Which biaxial strain in the (10-10) plane gives LaCuO2 (R-3m) a band gap of 2.771 eV? The tolerance is 0.005 eV. Runs with r2SCAN+D4 in the unnamed plane-wave code settle this. Runs are available only at the following settings: -1.6, -0.8, 0, +0.8 and +1.6 %.

At 0 % the result is 2.745 eV.
The target is higher. With one run only, the way to go is unclear. The next run is at +0.8 %. It gives 2.770 eV.
This value counts as a match for the target of 2.771 eV. The search ends here.